The aim is to find, among 13 crystals of space group R3m, one with a volume per atom of 20.430 Å³, within 0.800 Å³. We calculate the volume per atom for one candidate at a time with MACE-MPA-0 in MACE. The table below gives the known mean atomic mass of each candidate.

| candidate | mean atomic mass (u) |
|---|---|
| In2SbAs | 106.58 |
| MgHfO3 | 50.16 |
| Li4HgRh2Pb | 80.17 |
| ZrHf4C4N | 86.72 |
| CuGeSbSe | 84.23 |
| AlSbP2 | 52.67 |
| Fe4CoNi3 | 57.30 |
| GeSnTeSe | 99.48 |
| AlHO2 | 15.00 |
| K2RuBr3Cl3 | 58.37 |
| SiSn | 73.40 |
| MgZn4S5 | 44.61 |
| ZrSi6C7 | 24.56 |

For crystals of space group R3m, earlier results point to a rule: a higher mean atomic mass usually means a larger volume per atom. That guides the choice of candidates. We start with In2SbAs, which gives 32.950 Å³. Too high. We move to a lower mean atomic mass and try SiSn (73.40 u), which gives 27.344 Å³. Drawing a straight line through the last two points, the target should sit near a mean atomic mass of 32.48 u. ZrSi6C7 is nearest among those left, with 24.56 u, and comes out at 11.347 Å³. From the last two results, a straight line suggests a mean atomic mass of roughly 52.29 u. We try AlSbP2 (52.67 u), the nearest remaining, and get 26.079 Å³. The last two results, joined by a straight line, point to a mean atomic mass near 41.89 u. Of the remaining crystals, MgZn4S5 fits best (44.61 u). Its result is 20.830 Å³. MgZn4S5 comes out at 20.830 Å³, close enough to 20.430 Å³. In all, the search needed five runs.